To find the biaxial strain in the (100) plane at which HfFe2Si2 (Pbcm) has a mean nearest-neighbour distance of 2.3516 Å (within 0.0010 Å), I ran a series of MACE-MPA-0 calculations in MACE. Please keep in mind that only -4.5, -3, -1.5 and 0 % can be computed. Intermediate settings are not accessible.

At 0 %, the calculation gives 2.3638 Å.

Because stretching a crystal usually moves its atoms apart, and the current value is too high, the appropriate next step is -3 %. The run there gives 2.3519 Å. That is close enough to the target of 2.3516 Å, and the search concludes after two runs.